This search goes through 10 crystals that contain aluminium, one at a time, until one shows a minimum optical phonon frequency of 83 cm⁻¹ within 9 cm⁻¹. Method: PBEsol in GPAW. Known bulk modulus of the candidates, taken from earlier calculations:

```json
[
  {"candidate": "AlSb", "structure": "wurtzite", "bulk modulus (GPa)": 53.9},
  {"candidate": "TiAl", "structure": "P4/mmm", "bulk modulus (GPa)": 121.6},
  {"candidate": "TiAlIrRu", "structure": "F-43m", "bulk modulus (GPa)": 246.4},
  {"candidate": "Al2In2Bi3P", "structure": "Pmm2", "bulk modulus (GPa)": 45.8},
  {"candidate": "ScAlAs2", "structure": "P-4m2", "bulk modulus (GPa)": 63.8},
  {"candidate": "TiAl2Rh", "structure": "P4/mmm", "bulk modulus (GPa)": 156.4},
  {"candidate": "MgAl4CdO8", "structure": "F-43m", "bulk modulus (GPa)": 189.1},
  {"candidate": "Al2Pt", "structure": "P4/mmm", "bulk modulus (GPa)": 132.9},
  {"candidate": "CaAlSbO", "structure": "P6_3mc", "bulk modulus (GPa)": 56.8},
  {"candidate": "LiAlSn", "structure": "half-Heusler", "bulk modulus (GPa)": 48.1}
]
```

For crystals that contain aluminium, earlier calculations found a higher minimum optical phonon frequency mostly where the bulk modulus is higher. The next candidate is picked on that basis.

A first calculation for CaAlSbO gives 56 cm⁻¹. To raise the result, the next crystal has a higher bulk modulus: TiAl, at 121.6 GPa. Its calculation gives 271 cm⁻¹. The last two results give a linear estimate of about 64.9 GPa for the bulk modulus. Among the remaining crystals ScAlAs2 is closest, at 63.8 GPa. It gives 62 cm⁻¹. Nothing found after three runs. Going by the results and the search rule, the bulk modulus sought lies between 63.8 GPa and 121.6 GPa. No remaining candidate sits in that interval. The nearest result was that of ScAlAs2, 62 cm⁻¹.